Our question is which of 14 crystals that contain aluminium has a band gap of 4.09 eV, allowing a tolerance of 0.10 eV. We calculate the band gap with PBE0 in VASP 6.6.1, one candidate after another. For these calculations we started from crystal structures that had been relaxed with PBE.

For each candidate the mean atomic mass is known in advance, as the following table shows.

```
candidate      structure  mean atomic mass (u)
ScAlGaN3            P3m1                  30.6
AlBN2               P3m1                  16.5
Y3Sc2Al6InN12       P31m                  33.4
LaScAlBiO6            R3                  51.6
YSc4Al4InN10         P-1                  31.6
Al2InBN4              Pm                  29.5
ScAl5N6               R3                  22.0
Al5GaAs5P             Pm                  50.9
ScAl2InN4           Pmm2                  33.7
Mg3Al2N4            C2/c                  20.3
AlIn2N3            P-3m1                  49.8
Al3GaSb4           P-43m                  79.7
Al6Sb2As3P            Cm                  55.1
Sc2AlGaO6             Cm                  28.3
```

To choose among the candidates, we rely on earlier results for crystals that contain aluminium. In those, a higher mean atomic mass has mostly been accompanied by a smaller band gap.

1. To get started, we calculate AlIn2N3 and obtain 2.67 eV.
2. The result is too low. Following our rule, we turn to YSc4Al4InN10, which has a lower mean atomic mass of 31.6 u, and obtain 2.90 eV.
3. To bring the value up toward the target, we pick a crystal with a lower mean atomic mass, namely AlBN2 with 16.5 u. It yields 6.26 eV.
4. Estimate by straight line: mean atomic mass ≈ 26.3 u. Next Sc2AlGaO6 (28.3 u): 6.06 eV.
5. This is too high, so we next try a crystal with a higher mean atomic mass: ScAlGaN3, whose mean atomic mass is 30.6 u. It gives 3.30 eV.
6. Since the result is too low, the next candidate should have a lower mean atomic mass. Al2InBN4, at 29.5 u, gives 3.90 eV.

This is where the search finishes, and it finishes without finding the crystal we wanted. From what we have learned so far, and following the rule behind the search, its mean atomic mass ought to fall between 28.3 u and 29.5 u. None of the remaining candidates has a mean atomic mass in that interval, so no further runs are needed. For reference, the best result came from Al2InBN4, at 3.90 eV.